The question was at which pressure the mean nearest-neighbour distance of W (bcc) reaches 2.692 Å, to within 0.002 Å. I've tried to answer it with EAM calculations in LAMMPS 22 Jul 2025. The set-up only allows runs at 0, 5, 10 and 20 GPa, so I can't check any intermediate values.

To begin with I did a run at 20 GPa and got 2.675 Å.

So far the value had come out too low. As pressure usually brings the atoms closer together, the sensible next step was 10 GPa, and that run gave 2.692 Å. That falls within the tolerance, so no further runs were needed.